Among 9 crystals of space group I4/mmm, one with a density of 3.92 g/cm³ (tolerance 0.30 g/cm³) is wanted. Candidates are calculated singly with PBE+D4 in CP2K. The candidates and their known mean atomic masses are listed here.

```
candidate  mean atomic mass (u)
NaAgO                     48.95
Bi2TeO2                  115.51
K5Ba2Sb3                  83.54
RbAgO                     69.78
KAgO                      54.32
CsAgO                     85.59
ZnHg3                    166.79
CdAg2                    109.38
CdHg2                    171.20
```

Previous results for crystals of space group I4/mmm show mean atomic mass and density rising together in most cases, with a higher mean atomic mass usually paired with a higher density. This guides the selection. First, CdHg2 is calculated, giving a density of 12.20 g/cm³. Since the value is too high, we choose RbAgO, whose mean atomic mass is lower at 69.78 u. The result is 4.64 g/cm³. A straight line through the two latest results suggests a mean atomic mass of about 60.12 u. The next run is for KAgO, at 54.32 u, and gives 4.04 g/cm³. It is the crystal that was looked for, found after three runs.